This section determines the strain along [1-100] under uniaxial stress at which Co2NiRuSi8 (R3m) attains a mean nearest-neighbour distance of 2.310 Å, with a tolerance of 0.001 Å. All runs use PBE in VASP. Calculations can be run only at the settings -3, -2, -1 and 0 %.

The search starts at 0 %, where the value is 2.317 Å. The current value is too high. Since stretching a crystal usually moves its atoms apart, the setting should move accordingly. The next run uses -2 %. Its value is 2.310 Å. This lies within the tolerance. The search ends here.